Which of 10 crystals of space group Pmn2_1 has a band gap of 1.5 eV, within 0.1 eV? The band gap is calculated for one candidate at a time, with G0W0@PBE in VASP. Before these calculations, the structures had been relaxed with PBEsol.

The mean atomic mass is known for all candidates. It is listed below.

\begin{tabular}{lr}
\hline
candidate & mean atomic mass (u) \\
\hline
GeSnO4 & 43 \\
OsTeSe & 132 \\
OsSnS & 114 \\
OsSnSe & 129 \\
AlHO2 & 15 \\
Ga2AsCl & 62 \\
In2SeS & 85 \\
Al2AsP & 40 \\
OsSnO & 108 \\
OsSnTe & 146 \\
\hline
\end{tabular}

For crystals of space group Pmn2_1, earlier results link the mean atomic mass and the band gap. A higher mean atomic mass mostly means a smaller band gap. The choice of candidates follows this rule.

The first candidate is OsTeSe. Its band gap comes out at 0.6 eV. The result is below the target. The next choice is OsSnS, with a lower mean atomic mass of 114 u. It gives 0.8 eV. The last two results, on a straight line, put the target near 51 u in mean atomic mass. The nearest remaining candidate, GeSnO4 (43 u), gives 2.6 eV. A straight line through the last two results puts the target at a mean atomic mass of about 86 u. Of the candidates left, In2SeS comes nearest, with 85 u. It gives 1.2 eV. Joining the last two results by a straight line points to a mean atomic mass near 76 u. Ga2AsCl is nearest among those left, with 62 u, and gives 1.5 eV. This matches the target of 1.5 eV. The search stops with this crystal.